# Finding a target mean nearest-neighbour distance among crystals of space group C2/c

The task was to find a crystal with a mean nearest-neighbour distance of 1.8411 Å, within 0.0400 Å, among 8 crystals of space group C2/c. Calculations used r2SCAN in the unnamed code, one crystal after another. The table below lists the known mean atomic mass of each candidate.

```
candidate  mean atomic mass (u)
Ta2Se5                      108
KAgSiO3                      37
Sr2InPd2                    101
ZrHfTiN3                     60
Nb2O5                        38
Sr2MgPd2                     82
LuTaO4                       70
Ta2S5                        75
```

For crystals of space group C2/c, earlier data linked mean atomic mass and mean nearest-neighbour distance. A higher mean atomic mass mostly came with a larger mean nearest-neighbour distance. That guided which candidate we tried. The search began with Ta2Se5, which gave 2.4368 Å. The result was above the target. We chose LuTaO4, whose mean atomic mass was lower at 70 u. It gave 1.9529 Å. The linear estimate gave a mean atomic mass of about 61 u. ZrHfTiN3, at 60 u, was the nearest candidate left. Its result was 2.1908 Å. The value for ZrHfTiN3 went the wrong way. Mean atomic mass did not explain everything. We kept searching. To bring the value down toward the target, we pick a crystal with a lower mean atomic mass, namely Nb2O5 with 38 u. It yields 1.8573 Å. This was the crystal we were looking for. The search stopped.